**The density of states near the Fermi level of WMoSb2P2 (Cm) as a function of share of Sb replaced by Te**

The aim is to find the share of Sb replaced by Te that brings the density of states near the Fermi level of WMoSb2P2 (Cm) to 0.337 states/eV per atom, within 0.005 states/eV per atom. Each run is an r2SCAN calculation in VASP. For reference, the available settings are 0, 8.33, 12.5 and 25 %, and no others.

At 0 %, the first calculation yields 0.240 states/eV per atom. Since the first run already used the outermost setting and fell short, only one side of the range is left to try. With 8.33 %, the value comes out at 0.242 states/eV per atom. That was a step in the right direction, though too short. At 25 %, further along, the result is 0.337 states/eV per atom. With this, the target of 0.337 states/eV per atom is reached within the tolerance, and no further runs are needed.